## Finding a crystal with a set electron affinity among films with (111) faces

Among 13 films with (111) faces, one with an electron affinity of 3.51 eV is sought. The tolerance is 0.10 eV. Candidates are calculated one after another with HSE06 in VASP 6.6.1. Atomic positions and cells were relaxed beforehand with PBE. Earlier calculations give the band gap for every candidate. They are listed below.

```
candidate      crystal structure                     film  band gap (eV)
SrF2(111)                      –   10 Å, F at the surface            8.1
Cu2O(111)                  Pn-3m                   10.0 Å            1.9
Ag2O(111)                  Pn-3m                   11.1 Å            1.4
Cs2TeCl6(111)              Fm-3m                    6.2 Å            3.7
SrH2(111)                      –   10 Å, H at the surface            2.6
Ge(111)                  diamond         13.3 Å, H-capped            0.9
BaF2(111)               fluorite                   14.5 Å            7.8
Rb2TiCl6(111)              Fm-3m                   17.7 Å            3.5
Rb2SnBr6(111)              Fm-3m                   12.7 Å            2.5
Sr3H2F4(111)                   –   10 Å, H at the surface            5.4
Sr3H4Br2(111)                  –  10 Å, Br at the surface            3.0
Sr3Cl2F4(111)                  –  10 Å, Cl at the surface            6.8
MgTe2(111)                  Pa-3                   12.3 Å            1.4
```

Within films with (111) faces, the electron affinity is mostly smaller where the band gap is larger. This rule from earlier results directs the search. The search starts with BaF2(111). The result is 0.98 eV. The result is too low. So the search turns to a smaller band gap. The choice is Rb2TiCl6(111), at 3.5 eV. Its result is 4.11 eV. A linear estimate from the last two results gives a band gap of about 4.3 eV. The closest remaining candidate is Cs2TeCl6(111), with 3.7 eV. Its result is 3.01 eV. This search found no crystal that meets the target of 3.51 eV. After three runs, the expected band gap lies between 3.5 eV and 3.7 eV. None of the candidates not yet tried has a value there. The closest result came from Cs2TeCl6(111), at 3.01 eV.